Search among 11 films with (11-20) faces for one with an ionisation energy of 5.34 eV, with a tolerance of 0.09 eV. The ionisation energy of each candidate is calculated in turn, with PW91 in SIESTA. No relaxation was part of these runs. The structures had already been relaxed with PBE.

The table below collects the band gap of each candidate, known from previous calculations.

<table>
<tr><th>candidate</th><th>crystal structure</th><th>film</th><th>band gap (eV)</th></tr>
<tr><td>Sc3AlN4(11-20)</td><td>R-3m</td><td>7.8 Å</td><td>0.242</td></tr>
<tr><td>AlInCdO4(11-20)</td><td>R3m</td><td>6.7 Å</td><td>1.236</td></tr>
<tr><td>BaCuP(11-20)</td><td>P6_3/mmc</td><td>8.5 Å</td><td>0.523</td></tr>
<tr><td>Sc3Al2InN6(11-20)</td><td>–</td><td>9 Å, In at the surface</td><td>0.477</td></tr>
<tr><td>InBPN(11-20)</td><td>P3m1</td><td>5.1 Å</td><td>0.416</td></tr>
<tr><td>Sn4PbTe2S3(11-20)</td><td>R3m</td><td>4.3 Å</td><td>1.264</td></tr>
<tr><td>AlGa2SbP2(11-20)</td><td>P3m1</td><td>4.1 Å</td><td>1.839</td></tr>
<tr><td>AlInSbAs(11-20)</td><td>R3m</td><td>6.5 Å</td><td>0.274</td></tr>
<tr><td>GaInN2(11-20)</td><td>R3m</td><td>6.8 Å</td><td>0.860</td></tr>
<tr><td>Sc3Al2BN6(11-20)</td><td>–</td><td>9 Å, B at the surface</td><td>0.789</td></tr>
<tr><td>AlBN2(11-20)</td><td>P3m1</td><td>4.3 Å</td><td>1.822</td></tr>
</table>

Previous data on films with (11-20) faces link a larger band gap to a higher ionisation energy in most cases, and that steers which candidate comes next.

1. The search starts with Sn4PbTe2S3(11-20), whose ionisation energy comes out at 4.64 eV.
2. Too low. Next is AlBN2(11-20), which has a larger band gap (1.822 eV), giving 4.96 eV.
3. Below target, so the next pick is AlGa2SbP2(11-20), whose band gap, 1.839 eV, is larger. Result: 5.33 eV.

Found it. This crystal meets the tolerance after three runs.